Crystals of space group P4/mmm that contain tellurium: a search by mean nearest-neighbour distance

The task is to find, among 13 crystals of space group P4/mmm that contain tellurium, a crystal whose mean nearest-neighbour distance is 2.9895 Å within 0.0300 Å. I run PBEsol in VASP for one candidate after another. For each candidate I already have the mean atomic mass, shown in the table below.

```
candidate	mean atomic mass (u)
In8Te3SO8	73.1
CaPbTe2	125.6
Li2AlPTe	39.9
GePbTeSe	121.6
InSnTe2	122.2
ZnSn3Te4	116.5
NaSbTe2	100.0
Sc8Te3SO8	45.1
Li2InPTe	57.5
Li2GaPTe	48.4
Pt8Bi2Te	191.5
SnPbTe2	145.3
Pb2TeS	143.5
```

To pick candidates, I rely on what earlier results show for crystals of space group P4/mmm that contain tellurium: those with a higher mean atomic mass mostly have a larger mean nearest-neighbour distance.

1. I start with Li2GaPTe. The calculation gives 2.5485 Å.
2. This is too low, so I take a crystal with a higher mean atomic mass next: ZnSn3Te4, whose mean atomic mass is 116.5 u. It gives 2.9769 Å.

With this result I have found the crystal I was looking for.